Selecting one of the crystals that contain magnesium by its elastic constant C33

This section searches 8 crystals that contain magnesium for an elastic constant C33 of 101.1 GPa, with a tolerance of 6.0 GPa. The elastic constant C33 is calculated for each candidate in turn, with SevenNet-0 in SevenNet 0.13.0. The candidates and their formation energy, as found in earlier calculations, are as follows.

\begin{tabular}{lrr}
\hline
candidate & structure & formation energy (eV/atom) \\
\hline
Mg5SeS4 & I4/mmm & -1.368 \\
Mg5Cu2O7 & I4/mmm & -2.062 \\
MgAg2SiS4 & I-4 & -0.650 \\
MgZnCd2O4 & P4/mmm & -1.433 \\
Mg5Cd3S8 & P-4 & -1.125 \\
Mg2CuAgAs2 & P-4m2 & -0.298 \\
MgBi2O6 & P-42\_1m & -1.195 \\
MgAg & P3m1 & -0.086 \\
\hline
\end{tabular}

Among crystals that contain magnesium, a higher formation energy has mostly gone with a lower elastic constant C33 in earlier results, and the search uses this as a guide. The first candidate is Mg2CuAgAs2, with an elastic constant C33 of 108.0 GPa. Too high, so MgAg is tried next, with a higher formation energy of -0.086 eV/atom. Its result is 97.3 GPa. This crystal is the one that was looked for, so the search ends after two runs.